We search 11 crystals of three elements for a volume per atom of 11.45 Å³, within 0.30 Å³. Each candidate is calculated in turn with r2SCAN+SOC in the unnamed plane-wave code. For all candidates, the mean atomic mass is known in advance. It is given below.

```
candidate,mean atomic mass (u)
LuPd2Sn (Heusler),126.63
Sc2ZrN3 (P-3m1),37.19
Al2SbAs (P4/mmm),62.66
LaAlO3 (R-3c),42.78
TiTaSi4 (F222),56.86
ZnCd5O6 (P31m),60.29
TiWSi4 (F222),57.34
Sc2TiN3 (P-3m1),29.97
YPd2Ge2 (I4/mmm),89.40
TiPd2Sn (Heusler),94.85
Sc2HfN3 (P-3m1),51.74
```

The choice follows a trend seen in earlier results for crystals of three elements. Those with a higher mean atomic mass mostly have a larger volume per atom.

For ZnCd5O6, the first candidate, the volume per atom is 15.42 Å³.

This is too high. So a crystal with a lower mean atomic mass is next: Sc2TiN3, with a mean atomic mass of 29.97 u. It gives 10.63 Å³.

From the last two results, a linear estimate gives a mean atomic mass of about 35.16 u. Among the remaining crystals, Sc2ZrN3 is nearest, at 37.19 u. The calculation gives 11.59 Å³.

The crystal matches the target within the tolerance. The search ends.